Using PBEsol in the unnamed plane-wave code, we work through 14 crystals of space group P1, one at a time, in search of an electronic permittivity of 6.632 within 0.200.

Earlier calculations give the band gap of each candidate, as the following table lists.

| candidate | band gap (eV) |
|---|---|
| Zn3Be2CdTe6 | 1.656 |
| TaV3O10 | 1.799 |
| ScAlCu2SeS3 | 1.512 |
| ZrHf2Si3N8 | 2.597 |
| Ti3GeN4O2 | 2.248 |
| AlGa3In2N6 | 1.321 |
| SiGe3O8 | 3.962 |
| Ta3VO10 | 2.039 |
| Mg4SiGeSn2N8 | 2.038 |
| Ge3SnSe2S6 | 1.805 |
| Si3GeN4O2 | 4.188 |
| Y5In3O12 | 3.045 |
| Li2ZnGeTe2Se2 | 1.294 |
| GeO2 | 3.617 |

Earlier results for crystals of space group P1 show that those with a larger band gap mostly have a lower electronic permittivity. This guides the choice of candidates.

The search starts at SiGe3O8, whose electronic permittivity is 2.315. To bring the result up, we take a crystal with a smaller band gap, namely Ge3SnSe2S6 at 1.805 eV. Its result is 6.540. The result matches the target within the tolerance, which identifies this crystal as the one sought.